Task: determine the uniaxial strain along z for which the volume per atom of MgSe (rock salt) equals 20.13 Å³ to within 0.04 Å³, using PBEsol calculations in the unnamed plane-wave code. Calculations can only be run at the following settings: -3, -2.5, -2, -1.5, -1, -0.5, 0, +0.5, +1, +2, +2.5 and +3 %.

Starting at -2.5 %, the calculation gives 19.72 Å³.

The value so far is too low. Since stretching a crystal usually gives it more volume, the next setting to try is -0.5 %, which gives 20.13 Å³.

This falls within the tolerance, which ends the search.